The target is a minimum direct gap of 2.83 eV for BaTiO3 (Amm2), within 0.01 eV. The setting to vary is shear strain between [100] and [001]. Each run uses HLE17 in VASP. The geometries were not relaxed in this step. They had been relaxed with r2SCAN before. The settings at which a calculation may be performed are restricted to 0, +1.12, +2.25 and +3.38 %.

At +3.38 %, the first run yields 2.97 eV.

An end setting was tried first, and the value was too high. The remaining settings all lie on one side of it. Next comes +2.25 %, which gives 2.95 eV.

The result came closer to the target. The next run moves further, to +1.12 %. It yields 2.92 eV.

The last step went the right way but not far enough. So the next run is further on, at 0 %. It gives 2.83 eV.

The target is met within the tolerance. That ends the search after four runs.